Which strain along [110] under uniaxial stress gives TaAl2Ni (I-4m2) a Fermi velocity of 3.13 ×10⁵ m/s? The tolerance is 0.01 ×10⁵ m/s. Runs with PBE in SIESTA 5.4.2 settle this. Each run must use one of the settings 0, +1, +2 and +3 %.

Starting at 0 % gives a value of 3.20 ×10⁵ m/s.

The first setting tried was the outermost one available. The value it produced was too high. Only one direction is left open. The next run uses +2 % and returns 3.13 ×10⁵ m/s.

This value counts as a match for the target of 3.13 ×10⁵ m/s. The search ends here.